The following question is considered: which of 9 crystals of two elements has a c-axis product of resistivity and mean free path of 4.001 ×10⁻¹⁶ Ω m², within 0.600 ×10⁻¹⁶ Ω m²? The c-axis product of resistivity and mean free path is obtained with PBEsol in VASP, one candidate after another.

For each candidate, the volume per atom has already been calculated. The values are given below.

```
candidate,volume per atom (Å³)
MoB (WC type),11.16
Cu3Pd (I4/mmm),12.23
Ag3Au (I4/mmm),16.68
AlAu5 (P-62m),16.60
MgPd3 (I4/mmm),14.95
CoAg (R-3m),13.72
NiPd (P-3m1),12.73
TiAu (P4/nmm),16.40
Hf2S (P6_3/mmc),18.79
```

The choice is guided by a trend seen in earlier results for crystals of two elements: among them, a larger volume per atom mostly goes with a larger c-axis product of resistivity and mean free path. The first candidate is AlAu5, for which a c-axis product of resistivity and mean free path of 8.066 ×10⁻¹⁶ Ω m² is obtained. A crystal with a smaller volume per atom is needed because the last value is too high. The choice falls on MgPd3 (volume per atom 14.95 Å³), which gives 22.020 ×10⁻¹⁶ Ω m². The result obtained for MgPd3 does not follow the expected trend and moves away from the target. Hence the volume per atom is not all that counts, and additional candidates are calculated. Since the value exceeds the target, a candidate with a smaller volume per atom is chosen, namely MoB (11.16 Å³). The calculation yields 3.842 ×10⁻¹⁶ Ω m². Since this value lies within the tolerance, the crystal is identified as the one that was sought, three runs having been made in all.